At which strain along [1-100] under uniaxial stress does the density of CuIr (WC type) reach 16.124 g/cm³, within 0.009 g/cm³? Calculations with PET-MAD-S 1.6 in UPET 0.3.1 answer this. Calculations are available only at -2.25, -1.5, -0.75 and 0 %.

The search starts at -2.25 %. This gives 16.232 g/cm³.

The last result was too high. In general, stretching a crystal usually lowers its density. This led to -0.75 % as the next setting, with a result of 16.145 g/cm³.

The value moved toward the target but did not reach it. So 0 % is tried next. It gives 16.098 g/cm³.

The search ended without a suitable setting. The settings -0.75 % and 0 % are neighbours, and the target lies between their results. Neither result is within the tolerance. The closest is -0.75 %, with 16.145 g/cm³. Linear interpolation places the target of 16.124 g/cm³ at about -0.41 %.